### Picking out one of the crystals that contain aluminium by its Debye temperature

Out of 11 crystals that contain aluminium, which one has a Debye temperature of 353 K within 20 K? Candidates are calculated one at a time with SevenNet-l3i5 in SevenNet to answer this. For all candidates the mean atomic mass is known in advance, as shown in the following table.

\begin{tabular}{lr}
\hline
candidate & mean atomic mass (u) \\
\hline
Ti5AlSiC3 (R3m) & 33 \\
Al2PbB2O7 (R32) & 33 \\
Al2Co2Pt (I4/mmm) & 73 \\
Al2Cu3Ru3 (R-3m) & 68 \\
AlGaAsP (I2\_12\_12\_1) & 51 \\
AlGa2InSb3As (Cm) & 90 \\
Zr3Hf3AlGe (R-3) & 114 \\
AlIn4N5 (R-3m) & 56 \\
MgSc3ZnAlO8 (R3m) & 27 \\
AlP (WC type) & 29 \\
Mg3AlGaO6 (R3m) & 24 \\
\hline
\end{tabular}

Earlier results for crystals that contain aluminium show that those with a higher mean atomic mass mostly have a lower Debye temperature, which helps guide the choice of the next candidate. Starting with AlIn4N5, the calculation gives 479 K. Being too high, this calls for a candidate with a mean atomic mass that is higher. Al2Co2Pt, at 73 u, gives 354 K. This is the one we were after, which ends the search after two runs.